At which share of Fe replaced by Co does the density of ScFeRh (Imma) come to 7.49 g/cm³, within 0.02 g/cm³? We answer this with PBE runs in VASP. The setup allows runs at 0, 25, 50, 75 and 100 % and at no other settings.

Starting point 100 %. Result: 7.63 g/cm³. At the extreme setting tried first, the value is too high, so only one direction is open. The next run takes 75 % and returns 7.50 g/cm³. The value is close enough to 7.49 g/cm³, so the search closes after two runs.